The task is to find the biaxial strain in the (0001) plane at which the mean nearest-neighbour distance of LaAlO3 (R-3c) reaches 2.0304 Å, within 0.0020 Å. This is answered by calculations with PET-OMat-S in UPET. The settings for which runs can be made are limited to -0.8, 0, +0.8 and +1.6 %. Values between or beyond these cannot be calculated.

The initial calculation at 0 % yields 2.0354 Å. The result so far is too high, and since stretching a crystal usually moves its atoms apart, the setting -0.8 % is the appropriate next step. It gives 2.0269 Å. The target of 2.0304 Å lies between the results for -0.8 % and 0 %, which are neighbouring settings, but neither result is within the tolerance. The closer of the two is -0.8 %, with 2.0269 Å. A straight line between the two results reaches the target at about -0.47 %.